Pressure as a route to a target minimum direct gap in ZnAg2SnS4 (I-42m)

At which pressure does the minimum direct gap of ZnAg2SnS4 (I-42m) reach 0.198 eV, within 0.005 eV? Calculations with PBEsol in Quantum ESPRESSO 7.5 answer this. The available settings are 1.5, 3, 4.5 and 6 GPa, and no others can be run.

At 6 GPa, the first value is 0.259 eV. An end setting was tried first, and the value it gave lies above the target. The remaining candidates are therefore all on one side. 4.5 GPa is next and yields 0.229 eV. A linear estimate from the last two runs points to about 3.0 GPa. The closest setting on offer is 3 GPa. It gives 0.199 eV. This is within the tolerance. The search is complete.